Using PBEsol in the unnamed code, I searched for the pressure at which the minimum optical phonon frequency of AlCoAg2 (P4/mmm) equals 103.8 cm⁻¹, within a tolerance of 0.5 cm⁻¹. As it stands, we can compute results at 0, 2, 4 and 6 GPa and at no other settings.

The first run, at 4 GPa, gave 100.5 cm⁻¹. Since the value was too low and the direction was not yet known, I made a second run at 2 GPa, obtaining 96.9 cm⁻¹. On a straight line through the two latest runs, the target falls at about 5.8 GPa. The run at 6 GPa, the closest available, gave 103.9 cm⁻¹. The target is therefore reached at 6 GPa, where the value is 103.9 cm⁻¹. This required three runs.

The runs described above are listed below in the order in which they were made.

```json
[
  {"pressure (GPa)": 4, "min. optical phonon at Γ (cm⁻¹)": 100.5},
  {"pressure (GPa)": 2, "min. optical phonon at Γ (cm⁻¹)": 96.9},
  {"pressure (GPa)": 6, "min. optical phonon at Γ (cm⁻¹)": 103.9}
]
```